Locating the thickness of a film with (10-10) faces that yields the required electron affinity in CdTe (wurtzite)

Runs with r2SCAN in GPAW 26.7.0 are used to determine the thickness of a film with (10-10) faces at which CdTe (wurtzite) has an electron affinity of 3.748 eV, within 0.030 eV. The settings open to calculation are limited to 4, 7.9, 11.9 and 15.8 Å.

At 15.8 Å, the first calculation gives 3.994 eV. A value above the target from the first run, taken at an end of the range, leaves only one direction open. Next in that direction is 7.9 Å, with a result of 3.769 eV. That is close enough to the target of 3.748 eV, and the search stops after two runs.